For AlNi (CsCl type), the question is which shear strain between [001] and [110] gives a maximum zone-centre phonon frequency without LO shift of 322.18 cm⁻¹ within 2.00 cm⁻¹. It is answered with PBEsol calculations, run in SIESTA 5.4.2. Only the settings 0, +2.25, +4.5 and +6.75 % are available for runs.

Starting at +4.5 %, the calculation gives 338.87 cm⁻¹. The value is too high, but one run alone does not show the direction. A run at +6.75 % follows and gives 359.84 cm⁻¹. A linear estimate from the last two results places the target near +2.7 %, so the next run is at +2.25 %, the closest setting. It gives 322.71 cm⁻¹. This is close enough to the target to fall within the tolerance, and the search finishes with three runs.